The target is a Poisson's ratio of 0.1336 for B2PN (I-42d), within 0.0010. To find the biaxial strain in the (110) plane that gives it, runs with PBEsol in Quantum ESPRESSO 7.5 were made. Calculations can only be run at 0, +0.5, +1 and +1.5 %.

The search begins at 0 %, which gives 0.1461.

A value that is too high, from a first run at an extreme setting, leaves settings on one side only. Next in line was +1 %, which gave 0.1358.

Moving further in the same direction, to +1.5 %, yields 0.1306.

Here no available setting meets the tolerance. The target of 0.1336 falls between the results for the adjacent settings +1 % and +1.5 %. The closest result is 0.1358, from +1 %. On a straight line between the two, the target would lie at about +1.21 %.